The goal is to find the biaxial strain in the (0001) plane that gives Mg4SiGeO8 (P3m1) a minimum direct gap of 5.685 eV, within 0.020 eV. Calculations with HSE06@PBE in GPAW are used for this. The structures used here come from an earlier relaxation with PBE. The set of possible settings is -1.5, 0, +1.5 and +3 %, and no others can be run.

At 0 %, the first run gives 5.607 eV. This is too low. One result is not enough to tell which way to change the setting. I therefore tried +3 %, which gives 5.384 eV. The last two runs define a straight line. This line reaches the target at roughly −1.0 %. The run at the nearest setting, −1.5 %, gives 5.698 eV. This value is close enough to 5.685 eV. No further runs are needed.